Which of 12 crystals that contain silicon has an effective hole mass of 1.48 mₑ, within 0.06 mₑ? We calculate the effective hole mass one candidate at a time with rSCAN in VASP. Earlier calculations give the band gap of each candidate:

| candidate | structure | band gap (eV) |
|---|---|---|
| Sc2Si2O7 | Fd-3m | 4.31 |
| TiSiC2 | P-4m2 | 0.79 |
| TiSiC2 | R3m | 1.53 |
| SiSn | zinc blende | 0.75 |
| HgSiPN | P3m1 | 0.34 |
| SiC | zinc blende | 1.74 |
| V2Si2O7 | Fd-3m | 1.46 |
| MgSiO3 | R3c | 6.44 |
| Si2GeSnO8 | Pmmm | 3.21 |
| Si3Ge3N8 | R-3m | 3.15 |
| HfSi3O8 | C2/m | 4.11 |
| Ti4PdPt3Si4 | P-43m | 1.02 |

The choice of the next candidate follows a trend seen in earlier results for crystals that contain silicon: a larger band gap mostly accompanies a larger effective hole mass. Starting with TiSiC2 (R3m), we obtain an effective hole mass of 1.37 mₑ. To raise the result, the search moves to a larger band gap with SiC (1.74 eV), which gives 0.48 mₑ. The result for SiC moved away from the target, against the rule of thumb, so band gap does not account for everything. To raise the result, the search moves to a larger band gap with HfSi3O8 (4.11 eV), which gives 1.51 mₑ. After three runs, this crystal is identified as the one sought.